We look for the thickness of a hydrogen-capped film with (110) faces that brings the electron affinity of SnC (zinc blende) to 2.550 eV, within 0.030 eV, using PBE calculations in Quantum ESPRESSO 7.5. Only the settings 5.4, 7.2, 9 and 10.8 Å are available for calculation.

The first run, at 10.8 Å, gives 2.978 eV. The search starts at an extreme setting, and the value there is too high. That leaves only one direction to go. Setting 7.2 Å comes next and yields 2.559 eV. That is within the tolerance, so the search stops here.